**Setting the mean nearest-neighbour distance of Nb3Sb (Pm-3n) by adjusting the strain along [001] under uniaxial stress**

Which strain along [001] under uniaxial stress brings the mean nearest-neighbour distance of Nb3Sb (Pm-3n) to 2.6780 Å, give or take 0.0020 Å? The calculations below, done with PET-MAD-S 1.6 in UPET, settle it. As for the grid, it covers -3.6, -2.4, -1.2 and 0 % and nothing in between, since no other settings could be run.

A first run at 0 % yields 2.7233 Å.

Here the physics helps: stretching a crystal usually moves its atoms apart. With the current value too high, the search moves to −1.2 %, giving 2.7082 Å.

Based on a straight line through the previous two runs, about −3.6 % should do it. Running at −3.6 %, the nearest option, gives 2.6784 Å.

That is within tolerance of the target, so the search stops here.